Selecting among crystals that contain niobium by maximum zone-centre phonon frequency without LO shift

Among 13 crystals that contain niobium, we want the one whose maximum zone-centre phonon frequency without LO shift lies within 20.0 cm⁻¹ of 950.3 cm⁻¹. We calculate the maximum zone-centre phonon frequency without LO shift for one candidate at a time with r2SCAN, using the unnamed plane-wave code.

The table below lists the mean nearest-neighbour distance of each candidate, taken from earlier calculations.

```
candidate  structure  mean nearest-neighbour distance (Å)
HfTaNb2C4     P4/mmm                               2.2553
TiNb2N3        P-6m2                               2.1930
NbMo2      CdI2 type                               2.7538
Ta2NbC3        P-3m1                               2.2259
Nb2SiC         P-6m2                               2.3697
TaNbGe          P3m1                               2.6187
TaNbV2C4      P4/mmm                               2.1547
TiNbCN        I4_1md                               2.1323
Rb2TaNbO6     P4/mmm                               2.1838
Nb2Mo3          R-3m                               2.7473
Sc2NbSbO8         Cm                               1.9405
NbAl2SbO8         Cm                               1.8550
TaNbC2         P-3m1                               2.2695
```

Among crystals that contain niobium, a larger mean nearest-neighbour distance has mostly gone with a lower maximum zone-centre phonon frequency without LO shift in earlier results, and this guides which candidate to try next.

First up is TaNbC2, with a calculated maximum zone-centre phonon frequency without LO shift of 618.7 cm⁻¹. Since the value is too low, the next choice is NbAl2SbO8, whose mean nearest-neighbour distance of 1.8550 Å is smaller. It yields 945.4 cm⁻¹. This crystal falls within the tolerance of the target, so the search ends with it.